Question: at which biaxial strain in the (0001) plane does the volume per atom of SiGeSn2 (P3m1) reach 28.5 Å³, within 0.1 Å³? Calculations with PBE in VASP answer it. Only the settings -0.75, 0, +0.75 and +1.5 % are available for runs.

Starting at 0 %, the result is 28.9 Å³.

−0.75 % is chosen next, because the value is too high and stretching a crystal usually gives it more volume. It gives 28.5 Å³.

The target 28.5 Å³ is met within the tolerance, and the search ends.